The question addressed here is at which strain along [1-100] under uniaxial stress the maximum zone-centre phonon frequency without LO shift of WN2 (P-6m2) reaches 1098 cm⁻¹, within 1 cm⁻¹, and it is answered by PBEsol calculations in Quantum ESPRESSO. Calculations are available only at -1, 0, +1 and +2 %, so the answer can be given only in terms of these settings.

The search begins at 0 %, where the calculation yields 1102 cm⁻¹. This value is above the target, and to find out which way to proceed a second run is made at +2 %, which gives 1093 cm⁻¹.

A linear estimate based on the last two runs puts the target near +0.9 %. Since the closest setting available is +1 %, the run is made there, with a result of 1098 cm⁻¹. This lies within the tolerance of the target, and the search therefore ends here.